Calculations with PBEsol, run in ABINIT 10.8.3, are used here to find which of 10 single layers has a work function of 5.84 eV, within a tolerance of 0.03 eV, testing one candidate at a time.

For each of the candidates, the mean nearest-neighbour distance is known from previous calculations:

```
candidate  mean nearest-neighbour distance (Å)
VTe2                                    2.6751
TaVSe2S2                                2.4230
TaSe2                                   2.5839
TaNbSe2S2                               2.4985
TaWTe4                                  2.7374
TaMoSe2S2                               2.4676
GeSe2                                   2.5534
SiTe2                                   2.7007
TiReS4                                  2.3711
ZrTiSe4                                 2.5751
```

Among single layers, a larger mean nearest-neighbour distance has mostly gone together with a smaller work function in earlier results, and the search makes use of this.

1. Starting with TaMoSe2S2, we find a work function of 5.08 eV.
2. The result is below the target. Turning to a crystal with a smaller mean nearest-neighbour distance, we pick TiReS4 (2.3711 Å) and get 5.83 eV.

This result is within the tolerance, and so this crystal is the answer to the search.